At what biaxial strain in the (0001) plane does the density of Al2Ga2Sb3As (R3m) reach 4.851 g/cm³, within 0.005 g/cm³? Calculations with PBEsol in VASP were used to find out. Calculations are available only at the following settings: -1.5, -1, -0.5 and 0 %.

Starting from 0 %, the first result is 4.784 g/cm³. The value so far is too low. Since stretching a crystal usually lowers its density, the next setting to try is -0.5 %, which gives 4.819 g/cm³. From the last two runs, a linear estimate places the target at about -0.96 %. At -1 %, the closest available setting, the result is 4.854 g/cm³. That meets the target within the tolerance, which ends the search after three runs.

Each run discussed above appears in the table below, in the order it was performed.

```json
[
  {"strain (%)": 0, "density (g/cm³)": 4.784},
  {"strain (%)": -0.5, "density (g/cm³)": 4.819},
  {"strain (%)": -1, "density (g/cm³)": 4.854}
]
```